For CrTeC (Pmn2_1), I searched for the biaxial strain in the (010) plane that sets its strain normal to the plane to -0.9 %, within 0.2 %, using PBE in VASP. I could only run the calculations at -2, -1, +1 and +2 %, so the answer has to come from those settings.

I began with -2 %, which gives 2.3 %. So far the value was too high. It is well established that a crystal that is stretched in a plane usually gets thinner across it, so the next setting to try was +1 %, and it gave -0.9 %. That result lies within the tolerance, so two runs were all it took.